The task is to find, among 11 crystals of three elements, a crystal with a mean nearest-neighbour distance of 2.2898 Å, within 0.0400 Å. Each candidate is calculated in turn with PBE in CP2K.

We already have the mean atomic mass for all candidates, as listed below.

| candidate | structure | mean atomic mass (u) |
|---|---|---|
| HfMo2N3 | P-3m1 | 69 |
| Rb2Zr2O5 | P4/mmm | 48 |
| LiTaS2 | P6_3/mmc | 63 |
| ZrTeO4 | Cmmm | 47 |
| Zn3CdO4 | R3m | 47 |
| ZrSnTe4 | P-4m2 | 120 |
| CaAgAs | P6_3/mmc | 74 |
| SnCN2 | R-3m | 40 |
| GaAgSi | half-Heusler | 69 |
| GeSiC2 | P3m1 | 31 |
| LiTaO3 | cubic perovskite | 47 |

Among crystals of three elements, a higher mean atomic mass has mostly gone with a larger mean nearest-neighbour distance in earlier results, which helps us decide what to try.

Our first calculation is for GaAgSi, and it gives a mean nearest-neighbour distance of 2.6512 Å.

Too high. We move to ZrTeO4, whose mean atomic mass is lower at 47 u, and get 2.1428 Å.

A straight line through the last two results puts the target at a mean atomic mass of about 53 u. Of the crystals left, Rb2Zr2O5 comes nearest, at 48 u, and gives 2.2635 Å.

This is close enough, so the search ends with this crystal after three runs.